# A target density for MgZn5O6 (Cm) and the biaxial strain in the (001) plane that yields it

We vary the biaxial strain in the (001) plane for MgZn5O6 (Cm). The goal is a density of 5.309 g/cm³, within 0.005 g/cm³. The calculations use PBEsol in SIESTA. Only a fixed set of settings is available. These are -2.25, -1.5, -0.75 and 0 %.

A first run at 0 % gives 5.253 g/cm³.

So far the result is too low. Since stretching a crystal usually lowers its density, we move to -1.5 %. The result is 5.310 g/cm³.

The tolerance is met. The search took two runs in total.